Among 12 crystals that contain sulfur, the goal is a density of 4.95 g/cm³, within 0.10 g/cm³. Candidates are calculated individually with PET-OMAD-S using UPET. Each candidate's mean atomic mass is known beforehand and shown below.

\begin{tabular}{lrr}
\hline
candidate & structure & mean atomic mass (u) \\
\hline
AlGaTeS2 & Cc & 57.7 \\
Sc2PbS4 & Pnma & 60.8 \\
KNa3Ag8S6 & Cm & 64.6 \\
Al2S3 & Cc & 30.0 \\
Hf2Sn2TeS7 & Cm & 78.9 \\
AlGaAg2Se2S2 & C2 & 66.8 \\
K3NaS2O8 & P-3m1 & 23.7 \\
Mg4Te2SeS & Imm2 & 57.9 \\
InSbS2 & R-3m & 75.2 \\
K2Bi4S7 & C2/c & 87.6 \\
Sn4Se3S5 & R3m & 72.7 \\
LiAgS & Pnma & 49.0 \\
\hline
\end{tabular}

Earlier results for crystals that contain sulfur suggest that a higher mean atomic mass usually goes with a higher density, and we use that to guide the choice.

Starting with K2Bi4S7, the calculated density is 5.14 g/cm³.

Too high, so the next choice is Hf2Sn2TeS7, whose mean atomic mass is lower at 78.9 u. The result is 5.51 g/cm³.

With Hf2Sn2TeS7 the value went the wrong way, contrary to the expected trend. The mean atomic mass clearly does not determine everything. Since the result is too high, I moved to a crystal with a lower mean atomic mass, namely AlGaAg2Se2S2 (66.8 u), which gives 4.95 g/cm³.

That is within tolerance, so this crystal is the answer to the search.